The aim is to find the biaxial strain in the (001) plane for which YNbO4 (P2_1) has a volume per atom of 11.38 Å³, with a tolerance of 0.02 Å³. Each run is a calculation with PBEsol in VASP. Calculations are available only at the following settings: -3, -2, -1 and 0 %.

The first run, at 0 %, gives 11.75 Å³. We know that stretching a crystal usually gives it more volume. With the value too high, the next run uses −1 % and gives 11.62 Å³. The last two runs, joined by a straight line, point to about −2.8 %. The nearest available setting is −3 %. It gives 11.37 Å³. The result lies within the tolerance, and no further runs are needed.

Here are all the runs from this section, in the order they were made.

| strain (%) | volume per atom (Å³) |
|---|---|
| 0 | 11.75 |
| −1 | 11.62 |
| −3 | 11.37 |